Calculations with PBE in GPAW are used to establish the pressure that gives Ga7CCl12 (R-3) a mean nearest-neighbour distance of 2.3539 Å, to within 0.0030 Å. Calculations are available only at the settings 0, 2, 4 and 8 GPa.

At 0 GPa, a value of 2.4074 Å is obtained. A value that is too high has been obtained up to this point. Given that pressure usually brings the atoms closer together, the next run is made at 2 GPa. The result is 2.3936 Å. From a straight line through the two latest points, the target is expected at about 7.8 GPa. A run at 8 GPa, the nearest possible setting, gives 2.3535 Å. With this result inside the tolerance, the search is complete after three runs.